This search looks for the biaxial strain in the (001) plane at which AlGa3O6 (Cm) reaches a minimum direct gap of 5.52 eV, within 0.03 eV. I ran the calculations with GLLB-SC in GPAW. I took the structures from an earlier relaxation at the PBEsol level. In this setup, runs are possible only at -1.6, -0.8, 0, +0.8 and +1.6 %.

At 0 %, the first result was 5.30 eV. The value is below the target. To find the direction, I tried -1.6 %, which gave 5.54 eV. The result lies within the tolerance of the target, so no further runs are needed.